# Adjustment of thickness of a film with (001) faces to set the ionisation energy of SrF2 (Pnma)

Sought: the thickness of a film with (001) faces that gives SrF2 (Pnma) an ionisation energy of 7.13 eV ± 0.02 eV. Method: LDA. Program: SIESTA. Calculations are available only at 3.7, 7.4, 11.1 and 14.8 Å.

Starting at 3.7 Å, the value obtained is 8.44 eV.

The value from the first run, taken at the outermost setting, was too high. This left one side of the range open, and 11.1 Å was tried next, with the result 7.13 eV.

This meets the target within the tolerance. No further runs were made.